The task is to find, among 13 crystals of space group R3, one whose longitudinal speed of sound equals 8.8 km/s to within 0.2 km/s. Candidates are calculated one after another with PBE, using the unnamed plane-wave code.

The following table gives the mean nearest-neighbour distance for every candidate, taken from earlier calculations.

| candidate | mean nearest-neighbour distance (Å) |
|---|---|
| Ge3Sn3N8 | 1.911 |
| Mg2HfSiO6 | 1.896 |
| LaSc2GaO6 | 2.066 |
| Al3GaSe6 | 2.548 |
| Mg2TiSiO6 | 1.871 |
| Al3GaO6 | 1.887 |
| Mg2ZrTiS6 | 2.477 |
| Sc3InO6 | 2.082 |
| LaSc2AlO6 | 2.032 |
| Sc2AlN3 | 1.998 |
| Ga7Sb3P4 | 2.452 |
| LuScAlBiO6 | 2.043 |
| Al3InO6 | 1.911 |

Earlier results for crystals of space group R3 show that those with a larger mean nearest-neighbour distance mostly have a lower longitudinal speed of sound, and this guides the choice among the candidates. Calculated first, Mg2ZrTiS6 has a longitudinal speed of sound of 6.1 km/s. The result falls short of the target, and the search turns to a smaller mean nearest-neighbour distance. The choice is LuScAlBiO6, at 2.043 Å, which yields 5.7 km/s. The outcome for LuScAlBiO6 runs against the rule of thumb and takes the value away from the target. Other factors besides the mean nearest-neighbour distance must play a part, and the search continues. With the value below the target, Mg2TiSiO6 is chosen for its smaller mean nearest-neighbour distance of 1.871 Å. Its result is 8.9 km/s. The result identifies this crystal as the one sought, which concludes the search.